The aim is to find, among 9 crystals of three elements, a crystal whose elastic constant C33 is 133 GPa to within 20 GPa. Each candidate is calculated in turn with PBEsol using the unnamed plane-wave code. For each candidate, the volume per atom is known from previous calculations and is shown below.

```
candidate  structure  volume per atom (Å³)
GeSn2C         P-4m2                 21.65
Li3BiTe3         R3c                 27.30
MgSn2Sb2        R-3m                 27.67
Al3Co4Si          R3                 11.41
VAlC2           R-3m                  9.05
ScAl3O6          R-3                  9.82
Hf2TaC3       I4/mmm                 11.74
TaNi6Si4       P-6m2                 11.66
NbCo6Mo       P4/mmm                 11.48
```

Among crystals of three elements, earlier results indicate that a larger volume per atom usually goes with a lower elastic constant C33. That trend is used to guide the search.

VAlC2 was calculated first and gives an elastic constant C33 of 460 GPa.

Being too high, this calls for a candidate with a volume per atom that is larger. GeSn2C, at 21.65 Å³, gives 120 GPa.

That matches the target of 133 GPa, and the search ends after two runs.